# The band gap of crystals of four elements and the search for a target value

I wanted to find out which of 11 crystals of four elements had a band gap of 1.85 eV, within 0.10 eV. The candidates were calculated one at a time with HSE06 in the unnamed plane-wave code.

For all candidates, the mean atomic mass was already available, as shown in the table.

```
candidate    structure  mean atomic mass (u)
Cu3AsSe2S2        Cmm2                 60.95
Zn3Be3TeSe5         Cm                 62.14
MgSn2Pb2Se5       Imm2                107.10
AlGa2Cu3O6        C2/m                 37.76
AlGaIn2P4          R3m                 56.28
AlGa2Ag3S6        P31m                 56.87
AlCu2BS4           I-4                 36.64
Zr2Ta2CN          P3m1                 95.06
Ga2Cu2SeS3          C2                 55.21
MnCd2Re5Ge4       Cmmm                125.11
Ag2HgSnSe4       I-42m                106.37
```

Among crystals of four elements, a higher mean atomic mass had mostly come with a smaller band gap in earlier results, so this trend was followed when picking candidates. The search began with Zr2Ta2CN. Its band gap came out as 0.00 eV. Because the result was too low, the search turned to a lower mean atomic mass. Ga2Cu2SeS3, with a mean atomic mass of 55.21 u, gave 1.94 eV. This identified the crystal that had been sought, so no more candidates were checked.